We calculate the elastic constant C12 of 12 crystals of four elements one by one with SevenNet-l3i5 in SevenNet until one lands within 5.0 GPa of 149.2 GPa. Earlier calculations supply the volume per atom for every candidate. The table collects these values.

| candidate | volume per atom (Å³) |
|---|---|
| CdSnSeS (R3m) | 24.31 |
| NbMnTlCo (F-43m) | 15.10 |
| BaHf2SnO6 (P4/mmm) | 14.53 |
| Al6CoNiRu (P3m1) | 15.55 |
| CaNb2PbO6 (P4/mmm) | 13.62 |
| ScTi2BiO6 (R3) | 11.92 |
| BaSc2Si2O8 (P-3) | 17.09 |
| HfNb2V2N5 (I4mm) | 10.52 |
| InNiAg2Au (R3m) | 17.68 |
| Cs4NbGaBr12 (R-3m) | 40.07 |
| AlCoCuIr (P3m1) | 13.02 |
| CrInFeCu (P4mm) | 14.50 |

Earlier results for crystals of four elements show that a larger volume per atom mostly goes with a lower elastic constant C12. This guides the choice of the next candidate. The first calculation, for AlCoCuIr, returns an elastic constant C12 of 167.9 GPa. The result exceeds the target. We move to a larger volume per atom and take NbMnTlCo (15.10 Å³), which yields 148.2 GPa. The result lies within the tolerance, so this is the crystal we look for, found after two runs.